Pressure as a control on the volume per atom of Si3GeSnC3 (P3m1)

For Si3GeSnC3 (P3m1), the goal is a volume per atom of 13.573 Å³ within 0.040 Å³, and the pressure that gives it is sought through rev-vdW-DF2 calculations in Quantum ESPRESSO. Runs are possible at 0, 1.5, 3, 4.5 and 6 GPa only, so the answer has to be one of these settings.

Starting at 0 GPa, the calculation gives 14.246 Å³. It is known that pressure lowers the volume per atom. With the current value too high, this points to 1.5 GPa, and the result there is 13.987 Å³. Drawing a straight line through the last two results puts the target at about 3.9 GPa. Of the available settings, 4.5 GPa is nearest, and it gives 13.568 Å³. That result lies close enough to 13.573 Å³, so no further run is needed.